Selection among crystals of space group Pm that contain sulfur by band gap

Problem: which of 11 crystals of space group Pm that contain sulfur has a band gap of 1.11 eV within 0.09 eV? The band gap is calculated one candidate at a time with PBEsol in VASP.

Known mean atomic mass of the candidates:

```json
[
  {"candidate": "Mg5ZnHg4Te6S4", "mean atomic mass (u)": 94.16},
  {"candidate": "Mg2ZnCdSO3", "mean atomic mass (u)": 38.31},
  {"candidate": "MgCd3TeSe2S", "mean atomic mass (u)": 84.89},
  {"candidate": "FeCoSb2PS", "mean atomic mass (u)": 70.22},
  {"candidate": "Ga4TeSeS2", "mean atomic mass (u)": 68.70},
  {"candidate": "ZrHfTi2S8", "mean atomic mass (u)": 51.83},
  {"candidate": "MgHg3S4", "mean atomic mass (u)": 94.29},
  {"candidate": "Hg4SeS3", "mean atomic mass (u)": 122.19},
  {"candidate": "BaCdC2S2N2Cl2", "mean atomic mass (u)": 43.68},
  {"candidate": "Mg3ZnSe2S2", "mean atomic mass (u)": 45.04},
  {"candidate": "HgPb3SeS3", "mean atomic mass (u)": 124.67}
]
```

Earlier results for crystals of space group Pm that contain sulfur show that those with a higher mean atomic mass mostly have a smaller band gap. This guides the choice of the next candidate. MgHg3S4 is calculated first. Its band gap is 0.22 eV. Since the value lies below the target, Ga4TeSeS2 is chosen for its lower mean atomic mass of 68.70 u. It yields 1.16 eV. This is the crystal sought. The search is complete after two runs.